## Searching point defects in crystals that contain boron for a chosen change in volume per atom

Which of 12 point defects in crystals that contain boron has a change in volume per atom of 1.196 %, within 0.200 %? We calculate the change in volume per atom of one candidate at a time with r2SCAN+SOC in the unnamed code. Earlier work has calculated the distance to the site's neighbours for all candidates. The table lists them.

| candidate | crystal structure | defect | mean distance to neighbours (Å) |
|---|---|---|---|
| HfB2 | P6/mmm | Nb-doped, cell of 24 atoms | 2.49 |
| ReB2 | P6_3/mmc | Fe-doped, cell of 24 atoms | 2.20 |
| BN | wurtzite | As-doped, cell of 72 atoms | 1.91 |
| YB4 | P4/mbm | Al-doped, cell of 40 atoms | 1.96 |
| W2B | I4/mcm | Al-doped, cell of 24 atoms | 2.46 |
| Ta5B6 | Cmmm | 8.33% N | 2.08 |
| VMoB4 | Pmmm | W-doped, cell of 24 atoms | 2.37 |
| ZrB2 | P6/mmm | V-doped, cell of 24 atoms | 2.48 |
| WB2 | P6_3/mmc | 3.12% Ga | 1.91 |
| VB2 | P6/mmm | Ta-doped, cell of 24 atoms | 2.34 |
| Mo5B6 | Cmmm | 10% V | 2.32 |
| NbB2 | P6/mmm | W-doped, cell of 54 atoms | 2.43 |

Among point defects in crystals that contain boron, a larger distance to the site's neighbours mostly goes with a smaller change in volume per atom, according to earlier results. The search uses this to pick its next candidate. First up is WB2 with 3.12% Ga, yielding 2.634 %. Too high. We turn to Ta5B6 with 8.33% N, whose distance to the site's neighbours is larger at 2.08 Å, and obtain 1.282 %. With that, the search finds its crystal and ends.